Screening crystals that contain niobium for a prescribed formation energy

Among 11 crystals that contain niobium, we seek one with a formation energy of -0.3523 eV/atom within 0.0300 eV/atom. The formation energy is calculated for one candidate at a time with r2SCAN+D3(BJ) in VASP. Previously calculated values of the volume per atom are available for all candidates and are reported in the table that follows.

| candidate | structure | volume per atom (Å³) |
|---|---|---|
| Nb3ReS8 | P-6m2 | 19.0 |
| NbSn2SeS5 | P3m1 | 22.2 |
| TaNb3TeS7 | Cm | 20.5 |
| NbWMo2Se8 | Pmm2 | 20.8 |
| NbInTe2Se2 | P-6m2 | 25.6 |
| NbRhTe2Se2 | Pm | 24.0 |
| TaNb3S8 | P-6m2 | 19.5 |
| Nb2W2Se7S | P3m1 | 20.9 |
| TaNbSeS3 | P3m1 | 20.2 |
| NbTe2 | C2/m | 26.3 |
| NbTeS | P-6m2 | 22.7 |

As earlier results for crystals that contain niobium show, candidates whose volume per atom is larger usually have a formation energy that is higher as well. The search is steered by this trend.

Calculation of the formation energy of Nb3ReS8, the first candidate, gives -1.0623 eV/atom. With the result too low, NbInTe2Se2 is selected for its larger volume per atom (25.6 Å³). Its calculated value is -0.3612 eV/atom. With this result, the desired crystal has been found after two runs in total.